**Searching crystals of four elements for a chosen density**

One by one, 10 crystals of four elements are calculated with PBE in CP2K, with the goal of finding a density of 5.887 g/cm³ within 0.100 g/cm³. The table below lists the mean atomic mass of each candidate, which is already known.

\begin{tabular}{lrr}
\hline
candidate & structure & mean atomic mass (u) \\
\hline
Ta2WMoSi8 & C222 & 72.2 \\
BaZrSi2O7 & Imma & 36.1 \\
Ga2In2As3P & P3m1 & 78.1 \\
HfTiMo2Si4 & Pm & 66.3 \\
SiGeSn2O8 & C2/m & 38.8 \\
Sr2ZnMoO6 & Fm-3m & 43.3 \\
Mg2WMoO8 & C2 & 38.0 \\
Ag2GePbS4 & C2/m & 78.0 \\
CaHfCuO4 & I4mm & 49.4 \\
TiWSeS & P3m1 & 85.7 \\
\hline
\end{tabular}

The choice of candidates is guided by earlier results for crystals of four elements, in which a higher mean atomic mass usually came with a higher density.

Starting with HfTiMo2Si4, we obtain a density of 7.240 g/cm³.

Being above the target, this result leads us to CaHfCuO4, which has a lower mean atomic mass of 49.4 u. The calculation returns 6.944 g/cm³.

This is too high, so a crystal with a lower mean atomic mass is chosen next: BaZrSi2O7, with a mean atomic mass of 36.1 u. It gives 5.381 g/cm³.

Fitting a straight line to the last two results places the target at a mean atomic mass of about 40.4 u. Among those left, SiGeSn2O8 with 38.8 u comes closest, and the calculation returns 5.957 g/cm³.

This crystal is therefore the one being looked for, and the search stops.